### Pressure that gives CdSnO2 (P2_1/m) the wanted band gap

This run series determines the pressure at which the band gap of CdSnO2 (P2_1/m) reaches 0.56 eV, within 0.03 eV. Each run is an r2SCAN calculation in VASP. Runs are possible only at the following settings: 0, 2, 4 and 8 GPa.

The search starts at 0 GPa. The result is 0.74 eV. With 4 GPa, the second run gives 0.44 eV. It is chosen because the first run, made at the end of the range, gave a value that is too high. Only one side of the range was left to search.

The last two results define a straight line. This line meets the target at about 2.4 GPa. The next run uses the nearest setting, 2 GPa, and gives 0.58 eV. The target of 0.56 eV is reached within the tolerance. The search stops after three runs.